### Finding a chosen effective electron mass in one of the crystals that contain silicon

Search over 12 crystals that contain silicon. Target effective electron mass: 0.572 mₑ within 0.030 mₑ. Each candidate is a separate revTPSS calculation in VASP 6.6.1. The crystal structures were relaxed beforehand with PBEsol.

For each candidate, the band gap is already known from earlier calculations. The values are:

| candidate | band gap (eV) |
|---|---|
| SiGeSn2O8 (I-4) | 1.8 |
| HfTi2SiO8 (Pmm2) | 1.8 |
| HfSi2SnO8 (P3m1) | 3.3 |
| SiC (wurtzite) | 2.1 |
| Li2ZrSiO5 (P4/nmm) | 4.9 |
| LaAlSi2O7 (C2) | 4.8 |
| SiGeSn2O8 (Pm) | 1.7 |
| Si2GeSnO8 (P3m1) | 2.9 |
| Si2As2O (Cmc2_1) | 1.1 |
| SiSnC2 (P3m1) | 1.1 |
| LaLuSi2O7 (C2) | 4.8 |
| SiAs2O7 (P6_3/m) | 3.4 |

Among crystals that contain silicon, a larger band gap mostly goes with a larger effective electron mass. This is known from earlier results. The search uses it to pick candidates.

1. HfSi2SnO8 is calculated first. It gives 1.095 mₑ.
2. The result is above the target. Si2As2O has a smaller band gap (1.1 eV) and is tried next. It gives 0.371 mₑ.
3. Linear estimate: band gap about 1.7 eV. Closest left: SiGeSn2O8 (Pm), at 1.7 eV. Value: 0.231 mₑ.
4. SiGeSn2O8 (Pm) went the wrong way. So the band gap alone does not decide the result. The search continues. As the value falls short of the target, the next candidate should have a larger band gap. This is Si2GeSnO8, at 2.9 eV, which gives 0.568 mₑ.

This is the crystal that was looked for. The search ends here.